Crystals that contain oxygen: looking for a chosen band gap

Which of 9 crystals that contain oxygen has a band gap of 4.5 eV, within 0.2 eV? We calculate the band gap one candidate at a time with PBE in Quantum ESPRESSO. The crystal structures used here had been relaxed beforehand with PBEsol. The table below lists the mean atomic mass of each candidate, which is already known.

```
candidate,mean atomic mass (u)
Si3SnO8 (P3m1),27.58
MgGeO3 (Pnma),28.99
LiTaNbAgO6 (R3),48.47
AgWO3 (cubic perovskite),67.94
SiC2O6 (C222),16.46
CoPdSeO (R3m),65.08
TaAlO4 (C2/m),45.32
La2MgO4 (I4/mmm),52.30
LiAlO2 (P4_12_12),16.48
```

In earlier results for crystals that contain oxygen, the ones whose mean atomic mass is higher mostly have a band gap that is smaller, so the mean atomic mass is a useful guide here. First up is AgWO3, with a band gap of 0.0 eV. That is too low, so a crystal with a lower mean atomic mass is next: Si3SnO8, whose mean atomic mass is 27.58 u. It gives 3.2 eV. Too low a value calls for a lower mean atomic mass. The candidate SiC2O6, with 16.46 u, is calculated next and gives 6.6 eV. The result is too high, so the next mean atomic mass should be higher. LiAlO2 has 16.48 u. It gives 4.8 eV. No candidate left to try has a mean atomic mass between 16.48 u and 27.58 u, which is where the results so far and the search rule place the wanted crystal. The search therefore ends without finding it. For reference, the closest value was 4.8 eV, for LiAlO2.